For FeNiPt (P3m1), runs with LDA in FLEUR MaX-R8.1 search for the biaxial strain in the (0001) plane that brings the density of states near the Fermi level to 0.97 states/eV per atom, within 0.01 states/eV per atom. Geometries come from an earlier relaxation with PBEsol. Runs are possible only at -2, -1, 0, +1 and +2 %.

The search begins at 0 %, with a result of 0.91 states/eV per atom.

One point cannot show which way raises the value, so a second run is made at +2 %: 0.97 states/eV per atom. The target of 0.97 states/eV per atom is met within the tolerance, and the search is complete after two runs.